**Screening crystals of space group Imm2 for a target band gap**

We look for a crystal with a band gap of 2.931 eV, within 0.100 eV, among 10 crystals of space group Imm2. Each candidate is calculated separately with HSE06, using VASP 6.6.1. The crystal structures used here had been relaxed beforehand with PBEsol. The table below gives the known mean atomic mass of every candidate.

| candidate | mean atomic mass (u) |
|---|---|
| Sn2Pb4Bi2O13 | 81 |
| TaNbSb2 | 129 |
| CdHgPb6Te6Se2 | 155 |
| Ga2In3As2P3 | 73 |
| Al3AsP2 | 36 |
| In2Te3 | 122 |
| MgZnHg3Te5 | 133 |
| AlGa2Sb2As | 81 |
| TaNbFe2O8 | 43 |
| TiSiO4 | 23 |

In earlier results for crystals of space group Imm2, candidates with a higher mean atomic mass have mostly had a smaller band gap. This is used here to narrow the choice.

The first candidate is In2Te3, and its band gap comes out as 0.868 eV.

Since the last result is too low, Ga2In3As2P3 is chosen next for its lower mean atomic mass of 73 u. The calculation gives 1.223 eV.

To raise the value toward the target, we move to a lower mean atomic mass with TiSiO4, whose mean atomic mass is 23 u. Its result is 5.702 eV.

Joining the last two results with a straight line points to a mean atomic mass of about 54 u. Among those still untried, TaNbFe2O8 (43 u) is nearest, and its result is 2.955 eV.

This crystal meets the requirement, and the search is complete after four runs.